Screening crystals that contain hafnium by volume per atom

Of 15 crystals that contain hafnium, we looked for one with a volume per atom of 10.8 Å³ to within 0.3 Å³, calculating the volume per atom with PBE in VASP for one candidate at a time.

For guidance, the mean atomic mass was already available for every candidate, as listed.

| candidate | structure | mean atomic mass (u) |
|---|---|---|
| KLaHf2O6 | I-42m | 63.10 |
| Li16Hf6Fe7 | Fm-3m | 54.24 |
| HfTi3Si4 | P2_1/m | 54.30 |
| HfTa2Nb4N7 | Cm | 72.15 |
| Li8HfO6 | R-3 | 22.00 |
| HfTa3C2O2 | P3m1 | 97.17 |
| HfSn3F10 | Pmmm | 51.76 |
| HfWH2O6 | R-3 | 46.03 |
| NaLaZrHfO6 | I-4 | 52.76 |
| Zr2HfWSi4 | Pm | 82.14 |
| Hf2GeO6 | P-3m1 | 58.40 |
| HfTi3N4 | Pm-3m | 47.26 |
| BaHfSb2S2 | P4mm | 103.91 |
| HfNbC2 | Imma | 73.85 |
| HfNbAl4C6 | C2/m | 37.62 |

For crystals that contain hafnium, a higher mean atomic mass had mostly come with a larger volume per atom in earlier results, so the search followed that trend.

1. The volume per atom of NaLaZrHfO6, the first candidate, was 13.6 Å³.
2. The result was above the target, so HfNbAl4C6 came next, at a lower mean atomic mass of 37.62 u. It gave 10.6 Å³.

That matched the target of 10.8 Å³, so the search stopped after two runs.